### Pressure as a control on the reflectance at 589 nm of Kr (fcc)

The task was to find the pressure that brought the reflectance at 589 nm of Kr (fcc) to 5.6 %, within 0.2 %. Calculations were done with LDA in Elk 10.4.9. Before these calculations, the crystal structures were relaxed with HSE06+D3. Only the settings 0, 2, 4, 6 and 8 GPa were accessible to the calculations.

The search began at 8 GPa, with a result of 7.3 %. Because the first run, at an extreme setting, already gave a value that was too high, the search could only move in one direction. 4 GPa came next and gave 6.1 %. Following a straight line through the previous two runs to about 2.3 GPa, we ran at the nearest setting, 2 GPa, and obtained 5.2 %. Between the neighbouring settings 2 GPa and 4 GPa the result passed the target of 5.6 %, but both values were outside the tolerance. We therefore recorded 2 GPa, whose value of 5.2 % was closest, and noted that a straight line between the two results reached the target at about 2.9 GPa.